Which of 8 crystals of three elements has a formation energy of -0.543 eV/atom, within 0.050 eV/atom? This is answered by calculating the formation energy of one candidate at a time, with LDA in VASP. For every candidate, the mean atomic mass is already known. It is given in the following table.

<table>
<tr><th>candidate</th><th>mean atomic mass (u)</th></tr>
<tr><td>CoPd6Si (P4/mmm)</td><td>91</td></tr>
<tr><td>WMoS4 (P-6m2)</td><td>68</td></tr>
<tr><td>InTlCo4 (P-6m2)</td><td>92</td></tr>
<tr><td>Fe2CO (R-3m)</td><td>35</td></tr>
<tr><td>Zr3HfO8 (P-4m2)</td><td>48</td></tr>
<tr><td>SiSnSb2 (R3m)</td><td>98</td></tr>
<tr><td>SrMg4Zr (P-6m2)</td><td>46</td></tr>
<tr><td>NiAg2Sn (Heusler)</td><td>98</td></tr>
</table>

For crystals of three elements, the mean atomic mass and the formation energy have mostly risen together in earlier results. Those with a higher mean atomic mass tend to have a higher formation energy, and this guides the choice.

1. The search begins with InTlCo4, which gives 0.416 eV/atom.
2. To bring the result down, the search picks a crystal with a lower mean atomic mass: WMoS4 (68 u). It gives -1.059 eV/atom.
3. Too low, so the next choice is CoPd6Si, whose mean atomic mass is higher (91 u). The result is -0.173 eV/atom.

The search ends here without a match. Judging by the results so far and by the rule that guided the search, the wanted crystal should have a mean atomic mass between 68 u and 91 u, but none of the untried candidates lies in that range. The closest result was that of CoPd6Si, at -0.173 eV/atom.